The question is which of 8 crystals of space group P2 that contain germanium has a formation energy of -0.39 eV/atom, within 0.06 eV/atom. The formation energy is calculated for one candidate at a time with PBE in the unnamed plane-wave code. For each candidate, the mean nearest-neighbour distance is already known from earlier calculations:

| candidate | mean nearest-neighbour distance (Å) |
|---|---|
| TiVSi2Ge2 | 2.545 |
| GeSnO4 | 1.825 |
| GeSnBi2Sb2Se8 | 2.747 |
| GeBiSbTe4 | 2.887 |
| GeSnBi2Sb2S8 | 2.626 |
| Si2GeSn3O12 | 1.752 |
| SiGe2Sn3O12 | 1.788 |
| GeSnBi2Sb2Te8 | 2.937 |

For crystals of space group P2 that contain germanium, earlier results point to a link: a larger mean nearest-neighbour distance usually comes with a higher formation energy. The search uses this as a guide.

Starting with GeSnBi2Sb2S8, the calculation gives -0.23 eV/atom.

Since the result is above the target, the next candidate has a smaller mean nearest-neighbour distance. The choice is TiVSi2Ge2 (2.545 Å), which gives -0.36 eV/atom.

With -0.36 eV/atom, TiVSi2Ge2 meets the target of -0.39 eV/atom, after two runs.